Using VASP 6.6.1 with PBEsol, we search for the strain along [100] under uniaxial stress that brings the volume per atom of Ba3ZrTi2O9 (P4mm) to 13.242 Å³ within 0.010 Å³. Only the settings -1.2, 0, +1.2 and +2.4 % are admissible for the calculations.

The search begins at +1.2 %, with a result of 13.356 Å³. 0 % is chosen next because the value is too high and stretching a crystal usually gives it more volume. This run gives 13.291 Å³. The last two results, joined by a straight line, meet the target at roughly -0.9 %. At -1.2 %, the nearest setting, the calculation yields 13.245 Å³. The search is complete after three runs, since this value matches the target within the tolerance.